Using optB88-vdW in VASP, we look through 13 crystals that contain oxygen one by one for a formation energy of -3.6884 eV/atom, within 0.0900 eV/atom.

The volume per atom of each candidate is already known from earlier calculations and is listed below.

```
candidate           volume per atom (Å³)
Sr3GaO (Pm-3m)                      26.8
NaLiNb2O6 (R3)                      11.7
ZrHfSO (P-6m2)                      14.8
MgP2O6 (C2/m)                       11.2
Ca2GaSbO6 (P4/mmm)                  12.1
MgAs2O6 (C2/m)                      12.4
YAlO3 (R-3c)                        10.2
GaPb2SbO6 (P4/mmm)                  12.9
Ba3Zr2O7 (I4/mmm)                   16.2
ZrHfSO (P3m1)                       14.8
SrTiO3 (R3c)                        12.1
Ba3GaO (Pm-3m)                      31.6
Ca3GaO (Pm-3m)                      21.6
```

Among crystals that contain oxygen, a larger volume per atom has mostly gone with a higher formation energy in earlier results. We use this to choose the next candidate. The search begins with Ca2GaSbO6, giving -2.4018 eV/atom. Too high, then, so we look for a smaller volume per atom and pick YAlO3 (10.2 Å³). The result is -3.6954 eV/atom. That matches the target of -3.6884 eV/atom, and the search stops after two runs.